# Determination of the biaxial strain in the (0001) plane at which LiYPCl (R3m) attains a specified minimum direct gap

This entry determines, by calculations with r2SCAN+rVV10 in VASP, the biaxial strain in the (0001) plane that brings the minimum direct gap of LiYPCl (R3m) to 2.738 eV within 0.006 eV. Results can be obtained at 0, +0.75, +1.5 and +2.25 % and at no other setting.

The first calculation, at 0 %, yields 2.635 eV. The search began at the end of the range. That first value was too low. So the remaining settings all lie on one side. Next comes +0.75 %, which gives 2.687 eV. Linear estimation from the last two runs suggests +1.49 %. Taking the nearest available setting, +1.5 %, one obtains 2.734 eV. This falls within the tolerance of the target, so the search ends.

Table of runs, in order of execution:

<table>
<tr><th>strain (%)</th><th>minimum direct gap (eV)</th></tr>
<tr><td>0</td><td>2.635</td></tr>
<tr><td>0.75</td><td>2.687</td></tr>
<tr><td>1.5</td><td>2.734</td></tr>
</table>